## A screen of crystals of four elements for a chosen shear modulus

Which of 14 crystals of four elements has a shear modulus of 74.4 GPa, within 3.0 GPa? We calculate the shear modulus with SevenNet-l3i5+D3(BJ) in SevenNet, one candidate at a time. The table lists the formation energy for each candidate. These values come from earlier calculations.

```
candidate	structure	formation energy (eV/atom)
HfIn2SiO7	Cm	-2.431
Al4SbAs2P	Amm2	-0.338
Zn3CdHg2Se6	Cm	-0.456
AlIn3P2O10	P1	-2.058
ZnHgTeSe	R3m	-0.314
AuAsP2S7	C2	-0.169
Na6AgAuO2	Fm-3m	-0.774
YSc2In2N5	C2/m	-1.149
GdY3Sc4O12	Pm	-3.627
BaSrSn2O4	P2_1	-2.093
CdHgTeSe	R3m	-0.274
LaLu2YO6	Pm	-3.607
Li2CdGeSe4	I-42m	-0.750
Mg8TeSeS6	Cm	-1.364
```

We use a trend from earlier results. In crystals of four elements, the shear modulus is mostly lower when the formation energy is higher.

1. We start with Mg8TeSeS6. The result is 16.1 GPa.
2. Since the result is too low, we choose a crystal with a lower formation energy. This is GdY3Sc4O12, at -3.627 eV/atom. Its result is 76.0 GPa.

So the search ends with this crystal, close enough to 74.4 GPa.